The task: among 15 crystals that contain iron, find one with a formation energy of -1.406 eV/atom, within 0.060 eV/atom. Each candidate takes a PBE calculation in VASP 6.6.1, run one after another.

The table below lists the mean nearest-neighbour distance of every candidate, taken from earlier calculations.

```
candidate                   mean nearest-neighbour distance (Å)
Fe3OsB4 (Pm)                                              1.976
TlFeO3 (R-3c)                                             2.033
LiFePO4 (Fdd2)                                            1.702
BaFeSnTe4 (I-4)                                           2.784
SrCaFe2Bi4 (P4mm)                                         3.023
Mn3Fe2Pt3 (P-4m2)                                         2.660
ScFeTe3 (cubic perovskite)                                2.772
Mn3Fe4Pt (P4/mmm)                                         2.463
Fe9CoPt2 (P4/mmm)                                         2.518
FeNi9 (P-6m2)                                             2.491
Fe3Mo3GeSn (Pm)                                           2.594
CaFe4CuO8 (R3m)                                           1.933
FeCo2Si (Heusler)                                         2.433
Fe3Ni2 (R-3m)                                             2.435
FeNiGe2 (Pmc2_1)                                          2.361
```

For crystals that contain iron, earlier results suggest that the formation energy is mostly higher when the mean nearest-neighbour distance is larger. We let this guide the search.

Starting with Fe3Ni2, we get a formation energy of 0.043 eV/atom. Too high. We pick a crystal with a smaller mean nearest-neighbour distance, LiFePO4 (1.702 Å), and get -1.907 eV/atom. A straight line through the last two results puts the target at a mean nearest-neighbour distance of about 1.890 Å. Of the crystals left, CaFe4CuO8 (1.933 Å) comes nearest, and it gives -1.366 eV/atom. That matches -1.406 eV/atom closely enough, and we have found our crystal.